For WMoO6 (Pmm2), the biaxial strain in the (010) plane is changed until the minimum direct gap is 0.774 eV, within 0.004 eV. All runs are done with PBE in Quantum ESPRESSO 7.5. Only the values 0, +0.5, +1 and +1.5 % can be sampled in the calculations.

The first run, at 0 %, gives 0.720 eV.
Run one used the outermost setting, and the value came out too low. The remaining settings are all on one side. The search moved to +0.5 %. This run gave 0.747 eV.
The last two runs, joined by a straight line, point to about +1.00 %. At +1 %, the nearest available setting, the result is 0.775 eV.
This value is close enough to the target. The search is complete after three runs.

The runs are collected in the table that follows, in the order they were carried out.

| strain (%) | minimum direct gap (eV) |
|---|---|
| 0 | 0.720 |
| 0.5 | 0.747 |
| 1 | 0.775 |